A target volume per atom among crystals that contain tin

This search covers 13 crystals that contain tin. The goal is a volume per atom of 23.8 Å³, within 0.5 Å³. Each candidate is calculated in turn with PBEsol in the unnamed plane-wave code.

For every candidate, the mean atomic mass is already available. The list follows.

```
candidate	mean atomic mass (u)
InAu2Sn (P-6m2)	156.9
SnSiO4 (P-42_1m)	35.1
CuPd2Sn3 (R-3c)	105.4
LiZnAuSn (F-43m)	97.0
Mg2SnS3 (Immm)	43.9
GeSn2C (Pmn2_1)	80.5
Na4SnO4 (P-1)	30.5
ZrHfSn2O6 (P4/mmm)	60.3
SnS2 (Pbcn)	60.9
AuSn3 (Cu3Au type)	138.3
Ba2SnAs2 (Cmc2_1)	108.6
W3SnO8 (Immm)	66.5
Ti6AlSnC2 (Fm-3m)	45.7
```

For crystals that contain tin, earlier data link mean atomic mass and volume per atom. A higher mean atomic mass mostly comes with a larger volume per atom. The search follows this link.

1. Candidate one is Na4SnO4. Its calculated volume per atom is 15.0 Å³.
2. The value falls short of the target. The search moves to a higher mean atomic mass. LiZnAuSn has 97.0 u and gives 17.2 Å³.
3. This is too low. So a crystal with a higher mean atomic mass is next: AuSn3, with 138.3 u. It gives 23.7 Å³.

This matches the target of 23.8 Å³ within the tolerance. The search ends with this crystal.